At which pressure does the volume per atom of BaZrAl2O6 (R32) come to 10.52 Å³, within 0.02 Å³? Calculations with PBEsol in the unnamed plane-wave code answer this. At present, the runs are limited to 0, 2, 4 and 6 GPa.

First, at 6 GPa: 10.40 Å³. It is known that pressure lowers the volume per atom. With the current value too low, the next setting is 2 GPa, and it gives 10.62 Å³. A straight line through the last two runs reaches the target at about 3.8 GPa. The nearest available setting is 4 GPa, which gives 10.51 Å³. Since this lies within the tolerance of the target, no further runs are needed.

In the order in which they were made, the runs described above are as follows.

```
pressure (GPa)  volume per atom (Å³)
6                              10.40
2                              10.62
4                              10.51
```